Using PET-MAD-S 1.6 in UPET 0.3.1, we determined the strain along [010] under uniaxial stress required for the density of NaY2ScS4 (C2/m) to equal 3.768 g/cm³ within 0.005 g/cm³. Runs are available at -3, -1.5, 0, +1.5 and +3 % and at no other settings.

An initial calculation at 0 % returned 3.792 g/cm³. The current result was too high, and given that stretching a crystal usually lowers its density, the appropriate next setting was +3 %. This run returned 3.748 g/cm³. The last two results, joined by a straight line, point to about +1.6 %. A calculation at the nearest available setting, +1.5 %, gave 3.769 g/cm³. The result is within the tolerance, and no further runs were needed. In total the search took three runs.